# A crystal among films that contain lithium with the target electron affinity

To find which of 11 films that contain lithium has an electron affinity within 0.06 eV of 3.55 eV, I calculated the candidates in turn with HSE06, using VASP 6.6.1. The atomic positions and cells were taken from a prior PBE relaxation.

I already had the band gap of every candidate from previous calculations, listed below.

```
candidate          crystal structure                   film  band gap (eV)
Li3Bi(0001)                 P6_3/mmc                  8.5 Å            1.4
LiCuH2(110)                    I-42d                  9.0 Å            2.8
Li2Zn2AsP(11-20)                 R3m                  4.1 Å            2.3
LiCl(001)                  rock salt                 10.3 Å            7.0
Li2PdH4(101)                  I4/mmm                 14.7 Å            2.7
LiP5(100)                     Pna2_1                 10.5 Å            1.3
Li3PSe4(100)                   I-42m                  6.0 Å            2.9
Li3LaSbP(11-20)                 P3m1                  8.9 Å            1.3
Li2Ga2Se3S(11-20)                  –  8 Å, S at the surface            2.4
LiAlO2(11-20)                   R-3m                 12.7 Å            5.1
LiMgH3(11-20)                    R3c                  9.9 Å            4.0
```

I chose with one rule in mind: for films that contain lithium, earlier results show the band gap and the electron affinity mostly move in opposite directions, so a larger band gap points to a smaller electron affinity.

The first candidate was LiCuH2(110). Its electron affinity is 2.24 eV. That was too low. I tried LiP5(100) next, with a band gap of 1.3 eV, which is smaller, and found 3.55 eV. That makes this the crystal I was after, matching 3.55 eV closely enough.